The target is a band gap of 1.041 eV for ZnHgSnS4 (I-4), to within 0.030 eV. Runs with PBEsol in GPAW 26.7.0 at different values of the share of S replaced by Se are used to locate it. The available settings for this search are 0, 25, 50, 75 and 100 %, so the answer has to be taken from these alone.

Starting at 100 %, we obtain 0.651 eV.

The starting setting was at one end of the range, and the value it produced is too low. This leaves only settings on one side to try. We therefore continue with 75 %, which yields 0.752 eV.

A straight line through the last two runs reaches the target at about 3 %. The nearest available setting is 0 %, which gives 1.230 eV.

From a straight line through the latest two values, the target falls at roughly 30 %. Running the nearest setting, 25 %, gives 1.025 eV.

After four runs, the setting 25 % gives 1.025 eV and satisfies the target.